**Selection of a crystal from crystals that contain aluminium by its formation energy**

This search covers 12 crystals that contain aluminium. It looks for a formation energy of -2.9046 eV/atom, within 0.0500 eV/atom. Each run is a PBEsol calculation in VASP for a single candidate.

The candidates and their known mean atomic masses are as follows.

| candidate | mean atomic mass (u) |
|---|---|
| Al6CoNi3Rh2 (Pmm2) | 50.23 |
| GaAlSb2 (I-42d) | 85.06 |
| AlFe2Ir (P4/mmm) | 82.72 |
| AlGa4As4P (R3m) | 63.65 |
| YAl2Ga4InN8 (Pm) | 40.54 |
| Al2Ga5Sb4As3 (R3m) | 79.60 |
| VAl3O6 (R-3) | 22.79 |
| Y2AlN3 (I4/mmm) | 41.14 |
| LaScAlN3 (P3m1) | 42.14 |
| TiAlCuW (F-43m) | 80.56 |
| Al5Cu4Rh3 (Cmm2) | 58.15 |
| AlAgSeS (I2_12_12_1) | 61.47 |

Guide for the search: earlier results for crystals that contain aluminium. In these, the formation energy is mostly higher where the mean atomic mass is higher.

1. The search starts with AlGa4As4P. The calculated formation energy is -0.3491 eV/atom.
2. The last result is too high. A crystal with a lower mean atomic mass is next. This is VAl3O6, with a mean atomic mass of 22.79 u. It gives -2.9232 eV/atom.

This crystal matches the target of -2.9046 eV/atom. The search is complete after two runs.